Using PET-OMat-S in UPET 0.3.1, we calculate the surface energy of 12 films with (11-20) faces, one at a time, until we find one at 1.286 J/m² within 0.050 J/m². Earlier calculations give us a starting point: the mean nearest-neighbour distance of each candidate, shown in the table below.

```
candidate           crystal structure   film  mean nearest-neighbour distance (Å)
FeCoNi(11-20)                    P3m1  6.2 Å                               2.3901
Al2InAs3(11-20)                  P3m1  6.2 Å                               2.4949
InAgSe2(11-20)                   P3m1  4.3 Å                               2.5549
CdPbTe2(11-20)                   R-3m  4.5 Å                               2.8749
AlCu(11-20)                   WC type  4.1 Å                               2.4709
Ag2BrCl(11-20)                   R-3m  8.1 Å                               2.6440
GaAs(11-20)                 NiAs type  3.8 Å                               2.6174
MgPbSeS(11-20)                    R3m  6.1 Å                               2.5878
Pb2TeSe(11-20)                   R-3m  4.4 Å                               2.9160
GaIn4Sb3As2(11-20)                R3m  4.5 Å                               2.6618
CaAl2SiPb(11-20)                 P3m1  4.3 Å                               2.6585
In2Bi(11-20)                 P6_3/mmc  5.5 Å                               3.2036
```

For films with (11-20) faces, earlier results point to an opposite trend: a larger mean nearest-neighbour distance mostly means a lower surface energy. That trend guides our choice.

The search opens with Pb2TeSe(11-20), whose calculated surface energy is 0.167 J/m². The result is below the target. We therefore move to a smaller mean nearest-neighbour distance and try InAgSe2(11-20) (2.5549 Å), which gives 0.135 J/m². InAgSe2(11-20) did not behave as the rule of thumb suggested: its result moved away from the target. So the mean nearest-neighbour distance is not the whole story, and we keep searching. We are too low, which points to a crystal with a smaller mean nearest-neighbour distance. With 2.3901 Å, FeCoNi(11-20) fits, and it gives 2.381 J/m². A linear estimate from the last two results suggests a mean nearest-neighbour distance of roughly 2.4704 Å. AlCu(11-20), with 2.4709 Å, is the nearest candidate left, and its result is 1.277 J/m². This crystal matches the target of 1.286 J/m², so the search ends after four runs.